# Worked example: the pressure at which CuPt (P4/mmm) reaches a given lattice parameter c

We wish to know the pressure at which the lattice parameter c of CuPt (P4/mmm) comes to 3.5813 Å, give or take 0.0050 Å. Calculations with PET-OMat-S, carried out in UPET, will settle the question. The settings at which a run can be made are 0, 3, 6, 9 and 12 GPa, and none besides.

The opening run is made at 0 GPa, and it returns 3.6374 Å. Our value is too high at this stage. Since pressure usually shortens the lattice parameters, the next setting to try is 3 GPa, and it gives 3.6078 Å.

Drawing a straight line through the two most recent results, we expect the target near 5.7 GPa. We therefore run at 6 GPa, the closest setting to hand, and obtain 3.5818 Å. This is within the tolerance, so the search stops here.